**Tuning the lattice parameter a of Ba2Sn3PbO9 (P4/mmm) by pressure**

The lattice parameter a of Ba2Sn3PbO9 (P4/mmm) is to reach 4.059 Å, within 0.004 Å, by choice of the pressure. Runs use PET-MAD-S 1.6 in UPET. Runs are possible only at the following settings: 0, 2.5, 5, 7.5 and 10 GPa.

The search starts at 5 GPa, with a result of 4.074 Å. The value so far is too high. Since pressure usually shortens the lattice parameters, the next run uses 7.5 GPa, which gives 4.056 Å. The result is within the tolerance, and the search stops. Exactly 4.059 Å lies at about 7.08 GPa, by interpolation between runs.